We want the biaxial strain in the (111) plane at which the mean nearest-neighbour distance of Tl2SiF6 (Fm-3m) comes to 2.007 Å, give or take 0.001 Å. Calculations with rev-vdW-DF2 in CP2K should tell us. We can run the calculations at -3, -2, -1 and 0 % and at no other settings.

Starting point: 0 %, which gives 2.013 Å. So far the result is too high. We know that stretching a crystal usually moves its atoms apart, so that points to -1 % as the next setting. It gives 2.007 Å. Done. At -1 % the result is 2.007 Å, close enough to 2.007 Å, and it took two runs.